Identifying a crystal with a specified formation energy among crystals that contain tantalum

A search was undertaken among 13 crystals that contain tantalum for a formation energy of -0.590 eV/atom, within 0.100 eV/atom. Candidates are treated individually, with mBEEF in VASP.

The known values of mean atomic mass for the candidates are collected in the table below.

```
candidate            mean atomic mass (u)
TaFePb2O6 (P4/mmm)                   74.7
Hf3TaN4 (P4/mmm)                     96.6
Ta2Al3Ir (P6_3/mmc)                 105.8
TiTaW2 (Heusler)                    149.1
Zr2TaSi2 (P4/mbm)                    83.9
Ta3Ru (Cmcm)                        161.0
Ta2P3 (P-6m2)                        91.0
Ca2TaFeO6 (P4/mmm)                   41.3
BaSrTa2O6 (P4/mmm)                   68.3
TaGe (zinc blende)                  126.8
Ti2Ta3 (I4/mmm)                     127.7
Ta3Mo2 (I4/mmm)                     146.9
TaP (rock salt)                     106.0
```

For crystals that contain tantalum, a higher mean atomic mass has mostly been accompanied by a higher formation energy in earlier results. This relation is used to direct the search. The first candidate is Zr2TaSi2, whose formation energy comes out as -0.806 eV/atom. Since the value falls short of the target, the next candidate was chosen with a higher mean atomic mass. This is Ta2P3, at 91.0 u, and the result was -0.597 eV/atom. As this agrees with the target of -0.590 eV/atom, the crystal in question is the one sought, found after two runs.